The aim of this numerical experiment is to find the biaxial strain in the (001) plane at which the density of SiGeO4 (P-42_1m) reaches 5.22 g/cm³, within 0.01 g/cm³, using CHGNet 0.3.0 calculations in the chgnet package. Runs are available at -1, 0, +1 and +2 % and at no other setting.

The search opens with a run at 0 %, which gives 5.15 g/cm³.

As the current result is too low and stretching a crystal usually lowers its density, the search continues on the side this indicates, with -1 %. That run gives 5.21 g/cm³. That is close enough to the target, so the search stops at this point, having taken two runs.